The aim was to find the pressure at which AgPN2 (I-42d) attained a change in volume per atom of -6.8 % within 0.2 %. Calculations were performed with PET-OMAD-S in UPET. Only the settings 4, 8, 12 and 16 GPa were available for the calculations.

The first run, at 12 GPa, gave -5.3 %.

The first value was too high. To find the direction of change, a run at 4 GPa was added, yielding -2.0 %.

A straight line through the last two runs reached the target at about 15.6 GPa. The nearest available setting, 16 GPa, gave -6.8 %.

This value fell within the tolerance, so the search was concluded after three runs.